The question was which of these 12 crystals with the zinc-blende structure reaches a mean nearest-neighbour distance of 2.14 Å, give or take 0.04 Å. I worked through them one by one with r2SCAN in VASP.

I already had the mean atomic mass for all of them:

| candidate | mean atomic mass (u) |
|---|---|
| BaS | 85 |
| TiC | 30 |
| LiCl | 21 |
| CuS | 48 |
| BeS | 21 |
| CuI | 95 |
| SrO | 52 |
| CoSi | 44 |
| LaAs | 107 |
| HfGe | 126 |
| GaN | 42 |
| ZrN | 53 |

I chose with one rule in mind: for crystals with the zinc-blende structure, earlier results show the mean atomic mass and the mean nearest-neighbour distance mostly rise together, so a higher mean atomic mass points to a larger mean nearest-neighbour distance. The first crystal I calculated was TiC, which gave 2.05 Å. That was too low. I tried GaN next, with a mean atomic mass of 42 u, which is higher, and found 1.95 Å. The result for GaN moved away from the target, against the rule of thumb, so the mean atomic mass clearly isn't all that counts. I carried on with the search. As the last result was too low, the search moved to a higher mean atomic mass and took ZrN (53 u), giving 2.15 Å. So this one fits, and I did not need to look further.